In this example, runs with PBEsol in the unnamed plane-wave code are made at different settings of biaxial strain in the (0001) plane until the volume per atom of CoAgO2 (P6_3/mmc) lies within 0.020 Å³ of 10.945 Å³. The admissible settings are 0, +0.75, +1.5 and +2.25 %, and no values between them are computed.

Starting at 0 %, the calculation gives 10.710 Å³. The current value is too low, and stretching a crystal usually gives it more volume. Accordingly, +1.5 % is chosen next. It gives 10.931 Å³. This agrees with the target of 10.945 Å³ to within the tolerance, which ends the search after two runs.